Which of 14 crystals of space group R3 has a density of 9.13 g/cm³, to within 0.20 g/cm³? To answer this, the density is calculated for one candidate at a time, with r2SCAN in VASP 6.6.1. The candidates, with their known mean atomic mass, are listed in the following table.

| candidate | mean atomic mass (u) |
|---|---|
| Al5BN6 | 19 |
| BaSrScSbO6 | 49 |
| Be4InAu3 | 93 |
| Al3Pd4Pb | 89 |
| NaNb2AgO6 | 41 |
| ScAl3O6 | 22 |
| MgHfCdGeO6 | 48 |
| VIn3O6 | 49 |
| Al3GaO6 | 25 |
| In5BN6 | 56 |
| PdPt3Te5Se3 | 131 |
| Al2GaInO6 | 33 |
| Al3GaPd4 | 72 |
| Ga3SbN2 | 60 |

Earlier results for crystals of space group R3 show that those with a higher mean atomic mass mostly have a higher density. This guides the choice of the next candidate.

1. Starting with VIn3O6, we obtain a density of 6.73 g/cm³.
2. The result is below the target. We therefore move to a higher mean atomic mass and take Al3Pd4Pb (89 u), which gives 9.27 g/cm³.

Since this agrees with 9.13 g/cm³, the crystal sought has been found, after two runs.